Calculations with MACE-MPA-0 in MACE were made, one candidate at a time, to find which of 14 crystals that contain molybdenum had a shear modulus of 63.4 GPa within 5.0 GPa. Values of the formation energy from earlier calculations are given below for all candidates.

```
candidate	structure	formation energy (eV/atom)
VMoTe2	P-3m1	0.0616
Ni2MoSi3	R3m	-0.1928
CoWMo2Si8	Immm	-0.3166
Mn6CoMo	P-6m2	0.0526
NiRuMo	C2/m	0.0443
TiNb2MoN4	P-3m1	-0.9622
TiMo3N4	P6_3/mmc	-0.6672
NbCrMo2N4	P-6m2	-0.5499
MoSiAs	P4/nmm	-0.3135
W2Mo2Si5Ge3	Amm2	-0.2637
CoMoB	P-62m	-0.3959
AgMo3	Pm-3n	0.3690
MnMoN	I-4m2	-0.2755
TaMo2	CdI2 type	-0.1135
```

The choice was guided by earlier results for crystals that contain molybdenum, in which a higher formation energy mostly went with a lower shear modulus.

TaMo2 came first and gave a shear modulus of 99.5 GPa.

The value was above the target. A higher formation energy was needed, and VMoTe2, at 0.0616 eV/atom, gave 35.7 GPa.

From the last two results, a linear estimate placed the target near a formation energy of -0.0144 eV/atom. The candidate closest to this, NiRuMo with 0.0443 eV/atom, gave 63.9 GPa.

The crystal sought had been found, after three runs.